We search for the share of N replaced by O that brings the lattice parameter c of AlN (wurtzite) to 4.983 Å, allowing 0.002 Å, using PBEsol in the unnamed plane-wave code. Only the settings 0, 2.78, 4.17 and 6.25 % can be computed, and the search is restricted to them.

At 2.78 %, the first result is 4.998 Å. The first value is too high, and one point gives no direction. The run at 0 % returns 4.984 Å. With this, the target is met and the search is complete.